## Search over biaxial strain in the (001) plane for a target mean nearest-neighbour distance of Pd (fcc)

For Pd (fcc), the biaxial strain in the (001) plane was sought at which the mean nearest-neighbour distance equalled 2.734 Å to within 0.004 Å. The mean nearest-neighbour distance was calculated with PET-OMat-S using UPET. Only the settings -3, -2, -1 and 0 % were accessible to the calculations.

The first run, at 0 %, gave 2.788 Å. The current value was too high, and because stretching a crystal usually moves its atoms apart, the search turned to the side this implied. At -1 % the result was 2.760 Å. Drawing a straight line through the two most recent results gave an estimate of about -1.9 %. At -2 %, the nearest setting available, the value was 2.733 Å. This value satisfied the tolerance set for the target, and the search finished after three runs in total.

Every run mentioned above appears in the following table, arranged in the order of execution.

| strain (%) | mean nearest-neighbour distance (Å) |
|---|---|
| 0 | 2.788 |
| -1 | 2.760 |
| -2 | 2.733 |